**Matching a required density within a set of crystals that contain caesium**

This record addresses the following question: which of 13 crystals that contain caesium has a density of 3.86 g/cm³, within 0.09 g/cm³? The density is calculated for one candidate at a time with PBEsol in VASP 6.6.1. Listed below is the mean atomic mass of each candidate, which is known beforehand.

| candidate | mean atomic mass (u) |
|---|---|
| Cs2AgSbCl6 (Fm-3m) | 71 |
| CsN (zinc blende) | 73 |
| CsN (rock salt) | 73 |
| CsH (NiAs type) | 67 |
| Cs3ScCl6 (Fm-3m) | 66 |
| CsPbBr3 (cubic perovskite) | 116 |
| CsK3 (Cu3Au type) | 63 |
| CsSnBr3 (cubic perovskite) | 98 |
| CsBr (CsCl type) | 106 |
| CsN (wurtzite) | 73 |
| Cs2As (antifluorite) | 114 |
| Cs2BrF (R-3m) | 91 |
| CsTl2H3 (Cmmm) | 91 |

In earlier results for crystals that contain caesium, the density was mostly higher when the mean atomic mass was higher. This tendency is used to select among the candidates.

CsBr is taken first. Its density comes out as 4.61 g/cm³. The value is above the target. Next comes a crystal with a lower mean atomic mass: Cs2BrF, at 91 u. Its result is 4.33 g/cm³. On a straight line through the last two points, the target corresponds to a mean atomic mass of approximately 66 u. The nearest remaining crystal, Cs3ScCl6 (66 u), gives 3.01 g/cm³. Too low, so the search moves to a higher mean atomic mass. CsN (zinc blende), with 73 u, gives 3.85 g/cm³. The search therefore ends with this crystal, having required four runs in total.